### Matching a target surface energy within films that contain arsenic

Which of these 13 films that contain arsenic reaches a surface energy of 2.026 J/m² (within 0.050 J/m²)? We check one candidate after another with PET-OMAD-S+D3(BJ) calculations in UPET. From previous calculations, we already know the mean nearest-neighbour distance of every candidate. They are listed below.

\begin{tabular}{lrrr}
\hline
candidate & crystal structure & film & mean nearest-neighbour distance (Å) \\
\hline
BAs(110) & zinc blende & 5.1 Å & 2.022 \\
K4ZnAs2(11-20) & R-3m & 8.5 Å & 2.796 \\
In2AsP(11-20) & R3m & 6.3 Å & 2.554 \\
Al5AsP4(11-20) & R3m & 7.8 Å & 2.335 \\
AlIn2AsP2(11-20) & P3m1 & 4.1 Å & 2.424 \\
Al2GaAs3(11-20) & P3m1 & 4.0 Å & 2.404 \\
NbAs(110) & I4\_1md & 4.9 Å & 2.597 \\
Ir2SbAsS2(001) & P2\_1 & 17.7 Å & 2.360 \\
NaZnAs(100) & P4/nmm & 10.3 Å & 2.625 \\
Ga2InAs2P(11-20) & P3m1 & 8.1 Å & 2.408 \\
Al4SbAsP2(010) & Cm & 8.1 Å & 2.382 \\
Al3Ga2As3P2(11-20) & R3m & 7.9 Å & 2.375 \\
Ga2BSbAs2(11-20) & P3m1 & 9.7 Å & 2.257 \\
\hline
\end{tabular}

Among films that contain arsenic, a larger mean nearest-neighbour distance has mostly gone together with a lower surface energy in earlier results, which helps guide the choice here.

The first candidate, NaZnAs(100), gives 0.928 J/m². The result is below the target, so we move to a smaller mean nearest-neighbour distance and try Ga2BSbAs2(11-20), at 2.257 Å. It gives 1.013 J/m². That is too low. The next candidate, BAs(110), has a smaller mean nearest-neighbour distance (2.022 Å) and gives 2.021 J/m². This is close enough to the target of 2.026 J/m², so the search ends with this crystal after three runs.